### A crystal with the wanted electron affinity, picked from films that contain arsenic

This search goes through 9 films that contain arsenic looking for an electron affinity of 3.991 eV (tolerance 0.030 eV). Each candidate is calculated on its own, using PBEsol in GPAW. Before these calculations, all structures had been relaxed with r2SCAN.

Below is the band gap per candidate, as found in earlier calculations.

```
candidate        crystal structure    film  band gap (eV)
AlIn2As3(010)                 Imm2  18.9 Å           0.71
GaInAs2(11-20)                P3m1   4.1 Å           1.75
PtSbAs(001)                  P2_13   6.2 Å           0.30
AlIn2Sb2As(010)               Imm2  19.8 Å           0.28
Al2InBi2As(010)                 Cm   4.5 Å           1.30
AlInAsP(11-20)                P3m1   4.1 Å           2.01
In2SbAs(11-20)                 R3m   8.9 Å           0.79
Al2GaSb2As(010)               Imm2  19.1 Å           0.51
BiAsSe(110)                   Pnma   8.7 Å           0.90
```

Earlier work on films that contain arsenic suggests a rule of thumb: where the band gap is larger, the electron affinity is mostly smaller. We follow it here.

We started with AlIn2As3(010). Its electron affinity comes out at 4.152 eV.

Since the value exceeds the target, the next candidate is BiAsSe(110), whose band gap is larger at 0.90 eV. Its result is 3.683 eV.

Going by a linear estimate, the target sits at a band gap of about 0.78 eV. We ran In2SbAs(11-20) (0.79 eV), the closest left, and got 3.876 eV.

Stopping the search for now, with the target of 3.991 eV not reached. Based on the rule behind the search and the results in hand, the crystal would need a band gap in the range 0.71 eV to 0.79 eV, and none of the remaining candidates is in that range. The closest value came from In2SbAs(11-20): 3.876 eV.